**Search over pressure for a target maximum atomic spin moment of TiVO4 (I-4m2)**

At which pressure does the maximum atomic spin moment of TiVO4 (I-4m2) come to 0.837 μB, within 0.008 μB? Runs with PBEsol in VASP 6.6.1 were made to find out. Only the settings 0, 4, 8, 12 and 16 GPa were available for the runs.

The first run, at 0 GPa, gave 0.896 μB. With the first run already at the end of the available settings and its result too high, only one side was left to search. The run at 8 GPa followed and gave 0.797 μB.

From the last two runs, a linear estimate pointed to about 4.8 GPa. At 4 GPa, the nearest setting available, the result was 0.842 μB. The result fell within the tolerance, and no further runs were needed.